Among 11 crystals that contain magnesium, the search is for a crystal with a volume per atom of 21.82 Å³, within 0.40 Å³, and the candidates are taken one by one and calculated with TPSS using VASP. For all candidates the mean atomic mass is known in advance, as the following table shows.

| candidate | mean atomic mass (u) |
|---|---|
| MgCd4Se5 (R3m) | 87 |
| Mg2TiO4 (spinel) | 23 |
| Mg4Te3Se (P-4m2) | 70 |
| Mg6SiGeSn (Imm2) | 41 |
| MgSO4 (I-4) | 20 |
| Mg6SiSn2 (Immm) | 46 |
| Mg4GePb (P4/mmm) | 63 |
| MgZnSn (half-Heusler) | 69 |
| Mg2AsBr (P-6m2) | 51 |
| Mg2Ge (antifluorite) | 40 |
| Mg3CdSe4 (Cm) | 63 |

Previous results for crystals that contain magnesium suggest a common trend: where the mean atomic mass is higher, the volume per atom is mostly larger as well, and the search draws on this.

The first crystal calculated is Mg2TiO4, which gives 10.70 Å³.

This falls short of the target, and the search therefore turns to a crystal with a higher mean atomic mass, namely Mg4GePb (63 u). Its result is 24.12 Å³.

A straight line through the last two results puts the target at a mean atomic mass of about 56 u. Among the remaining candidates, Mg2AsBr comes nearest, with 51 u, and it gives 26.33 Å³.

The result for Mg2AsBr moved away from the target, contrary to the rule of thumb, which shows that the mean atomic mass is not all that counts. The search nevertheless continues. With the value too high, the next choice is Mg2Ge, which has a lower mean atomic mass of 40 u and gives 21.68 Å³.

This crystal is therefore the one that was sought, and the search ends here.